We want the pressure at which Sr2ZrHfO6 (Amm2) has a density of 6.513 g/cm³, with a tolerance of 0.010 g/cm³. Each run is a PET-MAD-S 1.6 calculation in UPET 0.3.1. The available settings are 0, 2, 4 and 6 GPa. Values between them cannot be run.

At 0 GPa, the first run gives 6.355 g/cm³. At this point the result is too low. It is known that pressure raises the density. Applying this, the next setting is 4 GPa, and the run gives 6.518 g/cm³.

This is within the tolerance, so the search ends. Interpolated between the runs, the setting that gives exactly 6.513 g/cm³ is about 3.88 GPa.